**Finding a specified maximum zone-centre phonon frequency without LO shift among crystals of four elements**

We look for a crystal among 9 crystals of four elements whose maximum zone-centre phonon frequency without LO shift is 356.8 cm⁻¹, to within 10.0 cm⁻¹. Each candidate is calculated separately with PET-OMat-S, using UPET 0.3.1.

Previous calculations provide the mean nearest-neighbour distance of all candidates, and we summarise them in the table that follows.

\begin{tabular}{lr}
\hline
candidate & mean nearest-neighbour distance (Å) \\
\hline
Fe2Pt2SnSb (R3m) & 2.6577 \\
MnCdAsCl (R3m) & 2.5535 \\
CoNiAu2Sn4 (P2/m) & 2.6416 \\
TaMn6Al3As3 (P-6m2) & 2.5409 \\
Hf2TaGeO8 (Pmm2) & 2.0092 \\
Al6Co2RhRu3 (Cmmm) & 2.5428 \\
Nb4Zn3In6Si3 (Pmm2) & 2.7715 \\
YSc2In2N5 (R3m) & 2.3132 \\
TiMoSi3Ge (C2) & 2.5348 \\
\hline
\end{tabular}

The choice is guided by earlier results for crystals of four elements. In those, crystals with a larger mean nearest-neighbour distance mostly show a lower maximum zone-centre phonon frequency without LO shift. We start with MnCdAsCl and obtain a maximum zone-centre phonon frequency without LO shift of 239.7 cm⁻¹. Since we are below the target, we move to a smaller mean nearest-neighbour distance. YSc2In2N5, at 2.3132 Å, gives 596.7 cm⁻¹. A straight line through the two latest points gives a mean nearest-neighbour distance of about 2.4747 Å. The nearest candidate left is TiMoSi3Ge (2.5348 Å), which gives 412.8 cm⁻¹. The value exceeds the target. A candidate with a larger mean nearest-neighbour distance is Al6Co2RhRu3 (2.5428 Å), and its result is 400.9 cm⁻¹. Here the search is closed with a negative result. The wanted crystal, aimed at 356.8 cm⁻¹, should have a mean nearest-neighbour distance from 2.5428 Å to 2.5535 Å, judging by the guiding rule and the data at hand. No untried candidate has a mean nearest-neighbour distance there. Of all four runs, the one closest to the goal gave 400.9 cm⁻¹ for Al6Co2RhRu3.